### Finding a crystal with a given minimum direct gap among crystals of space group R3m that contain selenium

We want a crystal with a minimum direct gap of 1.197 eV, to within 0.080 eV, from a list of 10 crystals of space group R3m that contain selenium. The calculations, with r2SCAN+rVV10 in the unnamed code, go one candidate at a time. The mean atomic mass needs no new calculation, since it is known for every candidate. Here it is.

```json
[
  {"candidate": "InSe", "mean atomic mass (u)": 96.90},
  {"candidate": "MgPbSeS", "mean atomic mass (u)": 85.63},
  {"candidate": "Sc2TeSe2", "mean atomic mass (u)": 75.09},
  {"candidate": "Pb2TeSe", "mean atomic mass (u)": 155.24},
  {"candidate": "WSe2", "mean atomic mass (u)": 113.93},
  {"candidate": "Cd2TeSe", "mean atomic mass (u)": 107.85},
  {"candidate": "Mg4CdSe2S3", "mean atomic mass (u)": 46.38},
  {"candidate": "Be4CdSe2S3", "mean atomic mass (u)": 40.26},
  {"candidate": "Ge4SnTe4Se", "mean atomic mass (u)": 99.86},
  {"candidate": "Zn4CdSe2S3", "mean atomic mass (u)": 62.81}
]
```

The choice of candidates is guided by what earlier results show for crystals of space group R3m that contain selenium: a higher mean atomic mass usually comes with a smaller minimum direct gap.

We start with Ge4SnTe4Se. Its minimum direct gap is 0.693 eV. Since the value falls short, the search moves to MgPbSeS, whose mean atomic mass of 85.63 u is lower. It gives 2.620 eV. Joining the last two results with a straight line points to a mean atomic mass near 96.14 u. The closest remaining candidate is InSe, at 96.90 u, which yields 0.801 eV. So the search ends without finding the crystal it was looking for. Taken together, the earlier results and the search rule narrow the mean atomic mass down to between 85.63 u and 96.90 u, a window that none of the remaining candidates enters. The nearest approach to the target of 1.197 eV was made by InSe, with 0.801 eV.